Search over biaxial strain in the (001) plane for a wanted volume per atom in KF (rock salt)

Runs with r2SCAN in VASP 6.6.1 are to find the biaxial strain in the (001) plane at which the volume per atom of KF (rock salt) is 19.03 Å³, within 0.04 Å³. Runs are possible only at 0, +0.8, +1.6 and +2.4 %.

The first setting, 0 %, gives 18.78 Å³. Value too low. Because stretching a crystal usually gives it more volume, the search moves to +0.8 %. Result: 19.03 Å³. The target of 19.03 Å³ is met within tolerance, so the search stops here.